Question: what strain along [100] under uniaxial stress gives Li5TaO5 (C2/m) a mean nearest-neighbour distance of 1.961 Å, within 0.001 Å? Runs at several settings with PET-MAD-S 1.6 in UPET answer it. Only the following settings can be run: -1.6, -0.8, 0, +0.8 and +1.6 %.

Run 1 is at -1.6 %. It gives 1.949 Å. Current value: too low. Because stretching a crystal usually moves its atoms apart, the search moves toward 0 %. Result: 1.957 Å.

A straight line through the last two runs reaches the target at about +0.80 %. The nearest available setting is +0.8 %, which gives 1.961 Å. The result falls within the tolerance. No further runs are needed.